## A search over the pressure for a chosen density of BaCaTiNbO6 (P4mm)

For BaCaTiNbO6 (P4mm), the goal is a density of 5.808 g/cm³ within 0.020 g/cm³, and PET-MAD-S 1.6 calculations in UPET 0.3.1 are used to find the pressure that achieves it. Only the settings 0, 5, 10 and 15 GPa were available for the calculations, and any answer must be drawn from them.

At 0 GPa, the initial run gives 5.405 g/cm³.
The value so far was too low. Because pressure raises the density, the next run used 5 GPa, which gave 5.557 g/cm³.
Following a linear estimate of about 13.3 GPa from the last two runs, we take the closest available setting, 15 GPa, which gives 5.822 g/cm³.
This meets the target of 5.808 g/cm³ within the tolerance, and the search stops.